At which strain along a shortest lattice vector under uniaxial stress does the electron affinity of Sb2S3 (single layer) come to 5.435 eV, within 0.030 eV? This was determined from PBE calculations in VASP 6.6.1. Within this study, runs can be made at 0, +1.2, +2.4 and +4.8 % and at no other setting.

The first run, at +2.4 %, gives 5.348 eV. To establish a direction after this too-low value, we calculated at +1.2 %, obtaining 5.271 eV. Linear estimation from the last two results places the target near +3.8 %, so we ran +4.8 %, which yields 5.514 eV. The search ended without a match. Although the target of 5.435 eV falls between the results for +2.4 % and +4.8 %, which are adjacent settings, both lie outside the tolerance. Of the two, +4.8 % comes closest (5.514 eV). A straight line between them reaches the target at roughly +3.7 %.

A full record of the runs, kept in the order of execution, is given in the table below.

| strain (%) | electron affinity (eV) |
|---|---|
| 2.4 | 5.348 |
| 1.2 | 5.271 |
| 4.8 | 5.514 |